This section describes a search for the biaxial strain in the (0001) plane that brings the band gap of ZrS2 (CdI2 type) to 0.538 eV, within a tolerance of 0.007 eV. All runs used PBE+D3(BJ) in GPAW. Runs could be performed only at -2.25, -1.5, -0.75 and 0 %.

A first run at -0.75 % gives 0.589 eV.

Because the value is too high and one run gives no direction, we made a second run at -2.25 %. This yields 0.488 eV.

Fitting a straight line to the last two points gives an estimate of about -1.51 %. The next run is at the nearest available setting, -1.5 %, and gives 0.540 eV.

This is within the tolerance of the target, and the search ends here.